### Target band gap in crystals that contain magnesium

Target: a band gap of 2.69 eV, within 0.10 eV. Candidates: 11 crystals that contain magnesium. Method: WC in GPAW, one candidate at a time. The structures used here come from an earlier relaxation with PBEsol.

Candidates and their known mean atomic mass:

```
candidate          mean atomic mass (u)
BaMgC2O6 (R-3m)                   28.17
MgZn4Cd3O8 (P3m1)                 46.94
MgZnSn2O6 (R3)                    42.31
Mg2SiGeO6 (Cc)                    24.53
MgZnTe2 (P3m1)                    86.22
Mg4TeSe3 (P3m1)                   57.72
Mg5HgTeSe5 (P3m1)                 70.38
MgZnGe2O6 (R3)                    33.09
MgCdSe2 (R3m)                     73.66
Mg2ZnCd3O6 (Cm)                   45.60
MgGeO3 (R-3)                      28.99
```

For crystals that contain magnesium, earlier results link the two properties. Those with a higher mean atomic mass mostly have a smaller band gap. The next candidate is chosen on this basis. We start with Mg5HgTeSe5. It gives 0.58 eV. Too low. We pick a candidate with a lower mean atomic mass, MgZnSn2O6 (42.31 u). The result is 1.94 eV. Linear estimate: a mean atomic mass of about 26.83 u. Nearest remaining candidate: BaMgC2O6 (28.17 u). Result: 4.07 eV. A straight line through the last two results puts the target at a mean atomic mass of about 37.33 u. Among those left, MgZnGe2O6 comes nearest (33.09 u). It gives 2.85 eV. No crystal was found. The mean atomic mass of the wanted crystal is expected to lie between 33.09 u and 42.31 u, given the results and the rule that guided the search. None of the remaining candidates falls there. The nearest value came from MgZnGe2O6: 2.85 eV. The search used four runs in total.